Screening crystals that contain aluminium for a given bulk modulus

This section asks which of 13 crystals that contain aluminium reaches a bulk modulus of 109.4 GPa, to within 6.0 GPa. Candidates are calculated one by one with PET-MAD-S 1.6 in UPET. Earlier calculations provide the formation energy of the candidates. The following table summarises them.

| candidate | structure | formation energy (eV/atom) |
|---|---|---|
| Al3P2N | Imm2 | -0.847 |
| La2Al3Ga3Pd3Pt | P3m1 | -0.900 |
| Al3In4P7 | R3m | -0.501 |
| HfZn3AlGa2 | C2/c | -0.168 |
| Ti3AlSi | Pm-3m | 0.078 |
| AlGa5As3P2N | Cm | -0.427 |
| Al2InN3 | I4/mmm | -0.759 |
| Al2InF9 | P-3m1 | -3.497 |
| AlIn4N5 | R3m | -0.339 |
| Sc3AlGa2N6 | P3m1 | -1.391 |
| Al2GaCd3Sb3Te3 | Cm | -0.395 |
| Al5GaN6 | P31m | -1.485 |
| Zr2HfAl2N5 | R-3m | -1.614 |

Earlier results for crystals that contain aluminium show that those with a higher formation energy mostly have a lower bulk modulus. This guides the choice of candidates.

Al2InF9 is calculated first. The result is 117.9 GPa. Since the result is too high, Zr2HfAl2N5 is chosen next for its higher formation energy of -1.614 eV/atom. It yields 220.7 GPa. The rule of thumb fails for Zr2HfAl2N5, whose result moved away from the target. The formation energy does not determine everything. Since the result lies above the target, a crystal with a higher formation energy is taken next: Ti3AlSi, at 0.078 eV/atom, which gives 108.2 GPa. The result meets the target of 109.4 GPa within the tolerance. This crystal is the one sought, and the search ends after three runs.